## Locating a target band gap for GaAlSb2 (P-4m2) by scanning the share of Sb replaced by As

The target is a band gap of 0.73 eV (within 0.03 eV) for GaAlSb2 (P-4m2). Calculations with LDA in SIESTA locate the required share of Sb replaced by As. The structures used here come from relaxations with PBE. We considered exclusively the values 0, 25, 50, 75 and 100 %.

We start at 25 % and obtain 0.23 eV.

The value falls short of the target. Since a single run gives no direction, we try 75 % next, obtaining 0.44 eV.

Further along, at 100 %, the result is 0.73 eV.

The result agrees with the target of 0.73 eV within the tolerance, and the search is complete.